## A search through films with (110) faces that contain aluminium for a specific work function

We have 11 films with (110) faces that contain aluminium and want the one whose work function is 4.04 eV, give or take 0.03 eV. Each candidate is calculated separately with PBE in the unnamed plane-wave code.

For each candidate, the mean nearest-neighbour distance is known from earlier work. The table lists them.

```
candidate         crystal structure                     film  mean nearest-neighbour distance (Å)
Al2CoNi(110)                 P4/mmm                    8.2 Å                                 2.44
TiTaAl8(110)                   P2/m                    5.1 Å                                 2.61
Ti2AlPt(110)                      –   8 Å, Pt at the surface                                 2.69
Ti2Al3Ru5(110)                    –  11 Å, Ti at the surface                                 2.58
AlCo(110)                 CsCl type                    6.0 Å                                 2.44
MnAlNiSi(110)                 F-43m                    8.0 Å                                 2.41
Al2CoRh(110)                 P4/mmm                    8.3 Å                                 2.48
AlIn2(110)                        –  15 Å, Al at the surface                                 3.15
LiAl(110)                     Fd-3m                   11.2 Å                                 2.72
MnAl2Ni(110)                 P4/mmm                    4.0 Å                                 2.49
Al5NiPt2Ru2(110)               P4mm                    8.7 Å                                 2.53
```

For films with (110) faces that contain aluminium, previous results suggest that the mean nearest-neighbour distance and the work function tend to move in opposite directions. So a candidate with a larger mean nearest-neighbour distance is likely to have a smaller work function. The calculation for TiTaAl8(110), the first candidate, gives 4.27 eV. The result is above the target, so I moved to a crystal with a larger mean nearest-neighbour distance, namely LiAl(110) (2.72 Å). That gives 4.04 eV. So this crystal is the one, found after two runs.